The question addressed was at which biaxial strain in the (110) plane the in-plane stress of BaSrHf2O6 (I-42m) attains 6.045 GPa, within 0.700 GPa. It was answered by PBE calculations performed with CP2K. Only the settings -2, -1, +1 and +2 % can be used for the runs.

The first run, at +1 %, gave 3.316 GPa.

So far the result is too low. It is known that more stretching needs more tensile stress. Accordingly, +2 % is chosen as the next setting, and 6.277 GPa is obtained.

The value of 6.277 GPa at +2 % satisfies the target. The search was ended after two runs.

An exact value of 6.045 GPa would, by interpolation between the runs, correspond to about +1.92 %.